Adjusting the biaxial strain in the plane normal to [001] to set the energy above the undeformed crystal of Cu3N (Pm-3m)

The question here is at which biaxial strain in the plane normal to [001] the energy above the undeformed crystal of Cu3N (Pm-3m) reaches 4 meV/atom, within 1 meV/atom. We answer it with PBEsol calculations in the unnamed code. We can run the calculation at -3, -2.4, -1.8, -1.2 and −0.6 %, and at no other setting.

We start at −0.6 % and obtain 1 meV/atom.
The result so far is too low, and the energy rises as the crystal is deformed further. On that basis the search continues with −1.2 %, which returns 4 meV/atom.
With this result inside the tolerance, the search is complete. It took two runs in total.